**Searching among crystals that contain tellurium for a chosen density of states near the Fermi level**

The task is to pick out, from 13 crystals that contain tellurium, one that has a density of states near the Fermi level of 0.381 states/eV per atom within 0.010 states/eV per atom. We calculate the density of states near the Fermi level for a single candidate at a time with MS2, run in GPAW 26.7.0. For these calculations we started from crystal structures that had been relaxed with rev-vdW-DF2. For each candidate the mean atomic mass is known in advance, as the following table shows.

| candidate | mean atomic mass (u) |
|---|---|
| TaWTe2Se2 (P-6m2) | 130 |
| ReWTe3Se (P3m1) | 139 |
| HfWTe2S2 (P-6m2) | 114 |
| ZrGe2PbTe5 (P3m1) | 120 |
| InGe2SbTe5 (P3m1) | 113 |
| Cr2TeSe (P4mm) | 78 |
| TaWTe2Se2 (P3m1) | 130 |
| GaGe2SbTe5 (P3m1) | 108 |
| PtTe2 (CdI2 type) | 150 |
| GeSnTe2 (Pmc2_1) | 112 |
| Pt2Bi2Te5 (P-3m1) | 161 |
| ZnSnTe2 (P4mm) | 110 |
| B2TeC (P3m1) | 40 |

We can let earlier results guide the search. Among crystals that contain tellurium, those with a higher mean atomic mass have mostly also shown a higher density of states near the Fermi level. The first candidate is ReWTe3Se, and the calculation gives a density of states near the Fermi level of 0.529 states/eV per atom. To bring the value down toward the target, we pick a crystal with a lower mean atomic mass, namely ZnSnTe2 with 110 u. It yields 0.386 states/eV per atom. That is close enough to 0.381 states/eV per atom, which makes this crystal the one we wanted. We needed two runs to find it.